The task is to find, among 9 crystals of space group P31m, one whose minimum direct gap is 2.23 eV to within 0.10 eV. Each candidate is calculated separately with HSE06@PBE in GPAW 26.7.0. The structures used here come from an earlier relaxation with PBEsol.

For all candidates, the mean atomic mass is known in advance:

```
candidate    mean atomic mass (u)
Al2Ga3InAs6                  69.0
Al6P5N                       27.6
AlIn5N6                      57.1
Al5GaSb6                     77.9
Al5InN6                      27.8
AlGa5N6                      38.3
AlGa5P6                      46.8
Al6SbAs3P2                   47.5
MgZn5O6                      37.3
```

In crystals of space group P31m, as earlier results show, the minimum direct gap is mostly smaller where the mean atomic mass is higher. This points to which candidate to take. For the first candidate, Al5GaSb6, the calculation gives 1.39 eV. The result is below the target. We therefore turn to a crystal with a lower mean atomic mass, namely Al2Ga3InAs6 (69.0 u), and obtain 1.16 eV. This runs against the rule of thumb: Al2Ga3InAs6 takes us further from the target. Other factors besides the mean atomic mass play a part, so the search goes on. Since the value is too low, we choose AlGa5P6, whose mean atomic mass is lower, at 46.8 u. Its result is 2.29 eV. Since this result lies within the tolerance, this crystal is the one sought.